This part looks for the pressure that gives BeTe (zinc blende) a density of 5.443 g/cm³, within 0.008 g/cm³. All runs use PET-OMAD-S+D3(BJ) in UPET 0.3.1. Calculations are only available at the following settings: 0, 0.5, 1, 1.5 and 2 GPa.

We start at 0.5 GPa, which gives 5.364 g/cm³. With the value too low at this point, the physics helps: pressure raises the density. Following that, the next setting is 1 GPa, which gave 5.405 g/cm³.

A linear estimate based on the last two runs gives about 1.46 GPa. The closest available choice is 1.5 GPa, which yields 5.444 g/cm³. This is close enough to the target of 5.443 g/cm³, and the search ends after three runs.